### Finding the biaxial strain in the (001) plane at which WMoO6 (Imma) reaches a set band gap

Sought is the biaxial strain in the (001) plane that brings the band gap of WMoO6 (Imma) to 0.562 eV, to within 0.005 eV, as calculated with LAK in VASP. The crystal structures were relaxed beforehand with another method, r2SCAN. The setting must be one of -1.5, 0, +1.5 and +3 %, as no other runs are possible.

The first run, at 0 %, gives 0.601 eV. The result lies above the target. To find the direction, a second run is made at +1.5 %: 0.559 eV. This is within the tolerance, so the search ends here. Exactly 0.562 eV would lie near +1.39 %, interpolated between the runs.